To establish the biaxial strain in the (001) plane that gives CrMoO6 (P2_1/m) an effective electron mass of 1.263 mₑ, within 0.020 mₑ, a series of rev-vdW-DF2 calculations is run in VASP. Calculations are available only at -2.25, -1.5, -0.75 and 0 %.

The search begins at 0 %, where the result is 1.619 mₑ. A value that is too high at the very edge of the range leaves only one direction open. Accordingly, -1.5 % is tried next, with a result of 1.372 mₑ. A linear estimate from the last two runs places the target at about -2.16 %. The run is made at -2.25 %, the nearest available setting, and gives 1.262 mₑ. The value is thus close enough to the target of 1.263 mₑ, and the search concludes.